Among 8 ruthenium vacancies, we want one with a defect formation energy of 4.66 eV, accepting a deviation of up to 0.07 eV. The candidates are run one by one with SevenNet-0 in SevenNet. For each candidate, the maximum shift of a host atom is known from previous calculations, as listed below.

<table>
<tr><th>candidate</th><th>crystal structure</th><th>defect</th><th>max. shift of a host atom (Å)</th></tr>
<tr><td>RuB2</td><td>Pmmn</td><td>Ru vacancy, cell of 23 atoms</td><td>0.08</td></tr>
<tr><td>Al8CoCuRu2</td><td>P4/mmm</td><td>Ru vacancy (next to 8 Al and 2 Co), cell of 23 atoms</td><td>0.07</td></tr>
<tr><td>IrRu3O8</td><td>C2/m</td><td>Ru vacancy (site 2 of 2), cell of 23 atoms</td><td>0.27</td></tr>
<tr><td>ScRu</td><td>R-3m</td><td>Ru vacancy, +2% biaxial strain in the (111) plane, cell of 31 atoms</td><td>0.03</td></tr>
<tr><td>RuPbO4</td><td>P-42_1m</td><td>Ru vacancy, cell of 23 atoms</td><td>0.99</td></tr>
<tr><td>TaNbRu6</td><td>P4/mmm</td><td>Ru vacancy (next to 4 Nb and 8 Ru), cell of 31 atoms</td><td>0.14</td></tr>
<tr><td>ZrRu2</td><td>P6_3/mmc</td><td>Ru vacancy (site 2 of 2), cell of 35 atoms</td><td>0.09</td></tr>
<tr><td>TiRuO4</td><td>P-42_1m</td><td>Ru vacancy, cell of 23 atoms</td><td>0.26</td></tr>
</table>

For ruthenium vacancies, previous results suggest that the maximum shift of a host atom and the defect formation energy tend to rise together: a larger maximum shift of a host atom mostly means a higher defect formation energy. The search makes use of this.

The first candidate is the Ru vacancy in TaNbRu6, and its defect formation energy comes out as 2.03 eV. That is too low, so the next candidate should have a larger maximum shift of a host atom. We chose the Ru vacancy in IrRu3O8, whose maximum shift of a host atom is 0.27 Å, and it gives 3.33 eV. The result is below the target, which points to a crystal with a larger maximum shift of a host atom. Next is the Ru vacancy in RuPbO4 (0.99 Å), giving 4.64 eV. With this value inside the tolerance, the search is complete and this crystal is the answer.